Aim: find the biaxial strain in the (111) plane at which the mean nearest-neighbour distance of Si (diamond) reaches 2.330 Å, within 0.004 Å. Calculations with r2SCAN in VASP answer this. The available settings are -2.4, -1.2, 0, +1.2 and +2.4 %. No other setting can be run.

At 0 %, the first run gives 2.356 Å. Result so far: too high. From physics, stretching a crystal usually moves its atoms apart. The search therefore continues with -2.4 %, which gives 2.318 Å. The last two runs define a straight line. It meets the target near -1.6 %. The closest setting is -1.2 %, which gives 2.337 Å. Between -2.4 % and -1.2 % there is no further setting. The target 2.330 Å lies between their results. Neither is within the tolerance. We report -1.2 % as the closest, with 2.337 Å. A straight line through the two results gives about -1.6 %.